### Matching a desired density within a set of crystals with the Heusler structure

Which of 11 crystals with the Heusler structure reaches a density of 6.269 g/cm³, within 0.200 g/cm³? To answer this, I computed the density of one candidate at a time with SevenNet-0 in SevenNet. The following table lists the mean atomic mass, already known for every candidate.

```
candidate  mean atomic mass (u)
MnGaCo2                    60.6
MnCo2Ge                    61.4
TiAlNi2                    48.1
LiGa2Ni                    51.3
ZnCo2Ge                    64.0
ScRuGe2                    72.8
TaNbMo2                   116.4
Mg2CdCu                    56.1
FeCo2Pb                    95.2
Ni2CuSi                    52.3
MnCo2Si                    50.2
```

The choice of candidates was guided by earlier results for crystals with the Heusler structure, in which a higher mean atomic mass was mostly accompanied by a higher density.

I began with TaNbMo2 and found a density of 11.388 g/cm³. That is too high. Moving to a lower mean atomic mass, I calculated MnGaCo2, whose mean atomic mass is 60.6 u, and found 8.590 g/cm³. This is too high, so I turned to a crystal with a lower mean atomic mass: TiAlNi2, whose mean atomic mass is 48.1 u. It gave 6.249 g/cm³. With this result inside the tolerance, I identified this crystal as the one sought.